For Ca2ZrTiO6 (P4/mmm), we look for the pressure at which the minimum direct gap equals 2.441 eV to within 0.004 eV. Each run uses AM05 in SIESTA. Before these calculations, all structures were relaxed with a different method, r2SCAN. We can run the calculation at 0, 2, 4 and 8 GPa, but not at any other setting.

Starting from 2 GPa, the calculation returns 2.461 eV. Too high, but a single run does not tell us the direction. At 0 GPa the result is 2.439 eV. The result is close enough to 2.441 eV, and no further runs are needed.